**The work function of films that contain lithium and the search for a specified value**

Among 15 films that contain lithium, one with a work function within 0.08 eV of 5.63 eV is sought. Calculations are performed with PBE in VASP 6.6.1 for a single candidate at a time.

The candidates and their mean nearest-neighbour distance, as known from earlier calculations, are given in the table below.

| candidate | crystal structure | film | mean nearest-neighbour distance (Å) |
|---|---|---|---|
| Sr2LiAg3(110) | – | 8 Å, Li at the surface | 2.95 |
| Li2LuMg(110) | Heusler | 12.5 Å | 2.98 |
| LiYAlSi2(100) | Imm2 | 6.0 Å | 2.62 |
| Li2ZnAu2Sn(10-10) | – | 8 Å, Zn at the surface | 2.76 |
| Li3Ag2Pd(001) | – | 9 Å, Pd at the surface | 2.72 |
| LiBC5(010) | Amm2 | 3.8 Å | 1.46 |
| LiInCdNi(110) | F-43m | 4.5 Å | 2.65 |
| LiPd2Sb(110) | Heusler | 4.5 Å | 2.66 |
| LiAg(10-10) | – | 8 Å, Li at the surface | 2.73 |
| Ca2LiMg(110) | Heusler | 11.2 Å | 3.32 |
| Li2Zn3Cd(111) | – | 11 Å, Cd at the surface | 2.66 |
| LiGaAg2(110) | Heusler | 9.0 Å | 2.72 |
| LiZn3(0001) | P6_3/mmc | 4.4 Å | 2.70 |
| LiFeO2(001) | I4_1/amd | 4.2 Å | 2.02 |
| LiFeAs(100) | P4/nmm | 7.6 Å | 2.41 |

Among films that contain lithium, a larger mean nearest-neighbour distance has in earlier results mostly gone with a smaller work function, and the selection is guided accordingly.

The first calculation, for LiFeAs(100), gives 4.12 eV. This is too low, so a crystal with a smaller mean nearest-neighbour distance is taken next. The choice is LiBC5(010), with a mean nearest-neighbour distance of 1.46 Å, and it gives 5.68 eV. This crystal therefore meets the target of 5.63 eV, and the search concludes after two runs.